We have 10 crystals of two elements and want one whose Fermi velocity is 8.879 ×10⁵ m/s, give or take 0.200 ×10⁵ m/s. The Fermi velocity is calculated with LDA in SIESTA 5.4.2, one candidate at a time.

For each candidate, the mean nearest-neighbour distance is known from calculations done before. The values are:

| candidate | structure | mean nearest-neighbour distance (Å) |
|---|---|---|
| CuCl2 | fluorite | 2.59 |
| MoN | rock salt | 2.14 |
| LiCd | Fd-3m | 2.80 |
| NiS | rock salt | 2.31 |
| ZrRu | CsCl type | 2.78 |
| NbNi | R-3m | 2.66 |
| NiTe | NiAs type | 2.60 |
| CuPt | CsCl type | 2.55 |
| HfIr3 | Cu3Au type | 2.75 |
| CuMo3 | Cu3Au type | 2.71 |

In earlier results for crystals of two elements, those with a larger mean nearest-neighbour distance have tended to show a higher Fermi velocity, and we use that to choose the next candidate.

1. Starting with NbNi, we get a Fermi velocity of 4.521 ×10⁵ m/s.
2. To bring the value up to the target, we chose a crystal with a larger mean nearest-neighbour distance, namely LiCd at 2.80 Å. The result is 10.640 ×10⁵ m/s.
3. A straight line through the last two results puts the target at a mean nearest-neighbour distance of about 2.76 Å. Of the candidates left, HfIr3 comes closest, with 2.75 Å, and it gives 5.355 ×10⁵ m/s.
4. The straight line through the last two results reaches the target at a mean nearest-neighbour distance of about 2.78 Å, so ZrRu, with 2.78 Å, is next. It comes out at 6.507 ×10⁵ m/s.

After four runs, we have not found the crystal we were looking for. The results and the search rule point to a mean nearest-neighbour distance between 2.78 Å and 2.80 Å, aiming at 8.879 ×10⁵ m/s, yet no candidate left to try has a value there. Of everything computed, LiCd came closest with 10.640 ×10⁵ m/s.